# Searching crystals of space group Pm-3m that contain boron for a given density of states near the Fermi level

Which of 11 crystals of space group Pm-3m that contain boron has a density of states near the Fermi level of 0.685 states/eV per atom, within 0.020 states/eV per atom? The density of states near the Fermi level is calculated with PBE in GPAW 26.7.0, one candidate at a time. The table lists the volume per atom of each candidate, taken from earlier calculations.

| candidate | volume per atom (Å³) |
|---|---|
| ScRh3B | 14.1 |
| LuRh3B | 14.6 |
| Sc3PbB | 20.5 |
| YB6 | 9.8 |
| ZnNi3B | 11.1 |
| Ti3AlB | 15.6 |
| LaRh3B | 15.8 |
| TiTa3B4 | 12.0 |
| LaB6 | 10.2 |
| Sc3InB | 20.5 |
| YRh3B | 14.9 |

Earlier results for crystals of space group Pm-3m that contain boron suggest that a larger volume per atom usually comes with a higher density of states near the Fermi level. The search uses this.

The first candidate is Sc3InB, with a density of states near the Fermi level of 0.939 states/eV per atom. The result exceeds the target, so a crystal with a smaller volume per atom follows. LaRh3B, with 15.8 Å³, gives 0.749 states/eV per atom. The last two results, joined by a straight line, reach the target at a volume per atom of about 14.2 Å³. Of those left, ScRh3B (14.1 Å³) is closest. It gives 0.676 states/eV per atom. The result lies within the tolerance, so this is the crystal being sought.